### Adjusting the biaxial strain in the (0001) plane to bring LaAl2BiO6 (R32) to a target volume per atom

LaAl2BiO6 (R32): which biaxial strain in the (0001) plane gives a volume per atom of 10.394 Å³, to within 0.040 Å³? Calculations with PBE in VASP should answer this. Possible settings for the runs: -4.5, -3, -1.5 and 0 % only.

The first calculation, at 0 %, comes out at 11.115 Å³.

The result is too high, and stretching a crystal usually gives it more volume. Moved to -1.5 % accordingly, which gives 10.864 Å³.

Drawing a straight line through the last two points puts the target near -4.3 %. The closest setting on offer is -4.5 %. Result: 10.379 Å³.

That meets the target of 10.394 Å³ within tolerance. No further runs needed.